### Data on crystals that contain selenium: selection by minimum direct gap

A crystal with a minimum direct gap of 4.56 eV, to within 0.10 eV, is to be found among 15 crystals that contain selenium. Each candidate is calculated in turn with HSE06 in VASP. Prior to these calculations, all structures were relaxed with PBEsol.

Known values of the mean atomic mass for the candidates are given in the following table.

| candidate | structure | mean atomic mass (u) |
|---|---|---|
| ZnCd3SeS3 | P3m1 | 72 |
| MgCd2Hg3Se6 | P3m1 | 110 |
| Tl3AsSe3 | R3m | 132 |
| ZnHgTeSe | Pmm2 | 118 |
| Mg2Zn3SeS4 | R3m | 45 |
| CdCu2SnSe4 | I-42m | 84 |
| RbAuSe | Cmcm | 120 |
| Zn3HgSe2S2 | P3m1 | 77 |
| Zn3HgSeS3 | P3m1 | 71 |
| Li2Se | antifluorite | 31 |
| ZrHf2TiSe8 | I-42m | 94 |
| ZnCd3Se4 | P-43m | 90 |
| BeCdSeS | R3m | 58 |
| Zn5Se2S3 | I-4m2 | 58 |
| LiGaSe2 | I-42d | 59 |

In the earlier results for crystals that contain selenium, the minimum direct gap was mostly smaller for crystals whose mean atomic mass is higher. This trend guided the order in which candidates were examined. For the first candidate, Mg2Zn3SeS4, a value of 2.92 eV is found. With the result too low, Li2Se is taken next, as its mean atomic mass of 31 u is lower. It gives 4.51 eV. The target of 4.56 eV is matched within the tolerance by this crystal, and the search was closed after two runs.